Setting the volume per atom of BaNi2As2 (I4/mmm) by pressure

We looked for the pressure that brings the volume per atom of BaNi2As2 (I4/mmm) to 16.63 Å³ (tolerance 0.20 Å³), calculating with MACE-MPA-0 in MACE. We can carry out calculations at 0, 4, 8 and 16 GPa, and at no other settings.

The first run, at 0 GPa, gives 20.20 Å³.

The value so far is too high. Since pressure lowers the volume per atom, the next run uses 4 GPa, which gives 19.07 Å³.

The last two points, joined by a straight line, meet the target at about 12.6 GPa. We used 16 GPa, the nearest setting, which gives 16.72 Å³.

That falls within the tolerance, which ends the search after three runs.